Search among crystals that contain nitrogen for a specified shear modulus

Among 11 crystals that contain nitrogen, a crystal with a shear modulus of 167.30 GPa ± 5.00 GPa is sought. Candidates are calculated one after another using UPET 0.3.1 at the PET-MAD-S 1.6+D3(BJ) level.

The following values of formation energy were taken from earlier calculations on the candidates.

| candidate | structure | formation energy (eV/atom) |
|---|---|---|
| BaCaNCl | R3m | -1.77 |
| MgZnSiGeN4 | P1 | -0.93 |
| YAlInN3 | P3m1 | -1.05 |
| AlGa2N3 | P3m1 | -1.04 |
| Sn3N4 | P6_3/m | 0.15 |
| Hf3Si3N8 | R3 | -1.40 |
| Sc5AlN6 | C2/m | -2.14 |
| Ga3In3Sb2N4 | Cm | -0.08 |
| AlB5PN5 | Cm | -1.03 |
| YSc3Al4N8 | R-3m | -1.78 |
| Hf3SiGe2N8 | Pm | -1.07 |

Among crystals that contain nitrogen, a higher formation energy has mostly been found together with a lower shear modulus in earlier results, and the search is guided accordingly.

A first calculation for YAlInN3 gave a shear modulus of 105.29 GPa. To bring the value up, the next pick had a lower formation energy. It was YSc3Al4N8, whose formation energy was -1.78 eV/atom, and the result was 161.91 GPa. Being below the target, the result points to a lower formation energy. For Sc5AlN6 (formation energy -2.14 eV/atom), the calculation gave 170.57 GPa. The value falls within the tolerance, so the search was stopped at this crystal.